# Tuning the density of Cd2SeS (R3m) by biaxial strain in the (0001) plane

Looking for the biaxial strain in the (0001) plane that gives Cd2SeS (R3m) a density of 5.04 g/cm³ (within 0.01 g/cm³). Using PBE+D3 in CP2K. Settings are limited to 0, +0.5, +1 and +1.5 %. Other values cannot be run.

Run 1, at 0 %, gives 5.12 g/cm³. The result is too high. From physics, stretching a crystal usually lowers its density. So the search goes to +0.5 %. It gives 5.09 g/cm³.

By a straight line through the last two points, the target lies at about +1.33 %. The run at +1.5 %, the closest setting available, gives 5.04 g/cm³. That is within the tolerance. We stop here.